# Searching films with (110) faces that contain carbon for a target ionisation energy

This page records a search among 10 films with (110) faces that contain carbon for an ionisation energy of 4.968 eV, with a tolerance of 0.070 eV. Each candidate is calculated in turn with PBEsol in VASP 6.6.1. Earlier calculations give the following mean nearest-neighbour distances for the candidates.

| candidate | crystal structure | film | mean nearest-neighbour distance (Å) |
|---|---|---|---|
| HfSi2C3(110) | Cmc2_1 | 5.0 Å | 1.8760 |
| TaC(110) | zinc blende | 6.8 Å | 2.0228 |
| GaB3P4C8(110) | – | 11 Å, Ga at the surface | 1.6791 |
| BPC2(110) | P222_1 | 11.4 Å | 1.6459 |
| Li4PC2N3(110) | Amm2 | 8.0 Å | 1.5901 |
| SiCO4(110) | C222_1 | 13.3 Å | 1.3966 |
| NaC(110) | I4_1/acd | 7.1 Å | 1.8886 |
| InB3P4C8(110) | – | 11 Å, In at the surface | 1.6946 |
| HfC(110) | zinc blende | 14.1 Å | 2.1268 |
| BC2N(110) | P222_1 | 10.2 Å | 1.4925 |

In earlier work on films with (110) faces that contain carbon, the ionisation energy has generally been lower where the mean nearest-neighbour distance is larger, so we pick candidates with that in mind.

1. For SiCO4(110), the first candidate, the calculated ionisation energy is 8.619 eV.
2. The result is too high. Choosing a larger mean nearest-neighbour distance, we take TaC(110), whose mean nearest-neighbour distance is 2.0228 Å, and get 4.274 eV.
3. The last two results, taken on a straight line, reach the target at a mean nearest-neighbour distance of approximately 1.9228 Å. The candidate closest to this value is NaC(110) (1.8886 Å), for which the result is 4.928 eV.

The result meets the target of 4.968 eV, so this is the crystal we wanted.